Finding a crystal with a target mean nearest-neighbour distance among crystals with the cubic perovskite structure

Which of 8 crystals with the cubic perovskite structure has a mean nearest-neighbour distance of 2.04 Å, within 0.05 Å? To answer this, we run AM05 calculations in VASP, one candidate at a time.

The following table gives the mean atomic mass for each candidate, which is known before the search.

| candidate | mean atomic mass (u) |
|---|---|
| KZnF3 | 32.29 |
| CsPbI3 | 144.16 |
| LaAlO3 | 42.78 |
| SrPbO3 | 68.56 |
| BaRuO3 | 57.28 |
| SrTaO3 | 63.31 |
| LaVO3 | 47.57 |
| RbPbI3 | 134.67 |

The choice follows a trend from earlier results. In crystals with the cubic perovskite structure, the mean nearest-neighbour distance is mostly larger when the mean atomic mass is higher. The first candidate is SrPbO3, and its mean nearest-neighbour distance is 2.31 Å. To bring the result down, we look for a crystal with a lower mean atomic mass. LaAlO3, at 42.78 u, gives 2.04 Å. That is close enough to 2.04 Å, and the search ends with this crystal.